The task is to find the biaxial strain in the (100) plane at which the strain normal to the plane of HfTi2NbO8 (Cm) reaches -0.81 %, within 0.20 %, using SevenNet-l3i5 calculations in SevenNet. Runs are possible at -1.6, -0.8, +0.8 and +1.6 % only, so the answer has to be one of these settings.

The search begins at -1.6 %, with a result of 1.97 %. So far the result is too high, and because a crystal that is stretched in a plane usually gets thinner across it, the search moves to +0.8 %. There the calculation gives -0.94 %. This is within the tolerance, and the search ends after two runs.